At what strain along [110] under uniaxial stress does the band gap of Ba2ZrO4 (I4/mmm) reach 3.01 eV, within 0.01 eV? Calculations with PBE in VASP were used to find out. Bear in mind that we can only look at -3, -1.5, 0, +1.5 and +3 %, since those are the settings for which runs can be done here.

The first run, at 0 %, gives 3.11 eV.

The value is above the target. With only one point the direction is not yet known, so we tried -3 % next and got 3.19 eV.

A straight-line estimate through the last two runs lands at about +3.8 %. Since +3 % is the nearest available setting, that was run next, giving 3.01 eV.

That is close enough to the target of 3.01 eV, and the search ends.